The search covers 12 crystals of space group P3m1 that contain carbon. Target: a minimum direct gap of 4.3 eV, within 0.1 eV. Each candidate is calculated in turn, with HSE06 in VASP 6.6.1. The structures were relaxed beforehand with PBEsol. The mean atomic mass of all candidates is already at hand:

| candidate | mean atomic mass (u) |
|---|---|
| GePbC2 | 76.0 |
| TiSi5C6 | 21.7 |
| Si5GeC6 | 23.8 |
| BaGeCO | 59.5 |
| GeSiC2 | 31.2 |
| SnPbC2 | 87.5 |
| CsRb3CuIrC4 | 69.3 |
| BaTiCO | 53.3 |
| TiSi2C3 | 23.3 |
| Si3GeC4 | 25.6 |
| SiC7 | 14.0 |
| ZrGeC2 | 47.0 |

For crystals of space group P3m1 that contain carbon, mean atomic mass and minimum direct gap tend to move in opposite directions. Earlier results show a higher mean atomic mass mostly paired with a smaller minimum direct gap. This steers the choice.

The opening candidate, Si5GeC6, yields 4.1 eV.

The value lies below the target. A candidate with a lower mean atomic mass is needed. TiSi5C6, at 21.7 u, gives 2.0 eV.

Against expectation, TiSi5C6 moved the result away from the target. The mean atomic mass does not explain everything. To bring the value up I take SiC7, whose mean atomic mass of 14.0 u is lower. It yields 4.3 eV.

This crystal fits the requirement. No further candidates are needed.